## Identifying a crystal with a prescribed lattice parameter b among crystals of space group Aea2

We searched among 9 crystals of space group Aea2 for one with a lattice parameter b of 6.37 Å, within 0.04 Å, calculating the lattice parameter b with rev-vdW-DF2 in VASP for one candidate at a time. The mean atomic mass of each candidate is already known and is listed in the following table.

```
candidate  mean atomic mass (u)
SO2                          21
SBr                          56
SeI                         103
TeI                         127
SeBr                         79
SeO2                         37
SI                           79
SCl                          34
TeO2                         53
```

Earlier results for crystals of space group Aea2 link a higher mean atomic mass to a larger lattice parameter b in most cases, and this tendency served as a guide in choosing among them.

The first candidate, TeO2, gives a lattice parameter b of 5.59 Å. This is below the target, so we turned to a crystal with a higher mean atomic mass, namely SeBr (79 u), which gives 6.38 Å. The crystal thus meets the target of 6.37 Å within the tolerance and is the one the search was aimed at.